Using UPET 0.3.1 with PET-OMAD-S+D3(BJ), runs for MgSiO3 (Pbcn) at different values of biaxial strain in the (001) plane are made until the density comes within 0.01 g/cm³ of 3.10 g/cm³. Runs can be done at -2.4, -1.2, 0, +1.2 and +2.4 % only.

Starting point 0 % yields 3.15 g/cm³. Because stretching a crystal usually lowers its density, a value that is too high means stepping toward +2.4 %. Result: 3.04 g/cm³.

Drawing a straight line through the two latest results puts the target at about +1.1 %, so +1.2 % is used as the nearest available setting. Result: 3.09 g/cm³. This meets the tolerance. Search finished.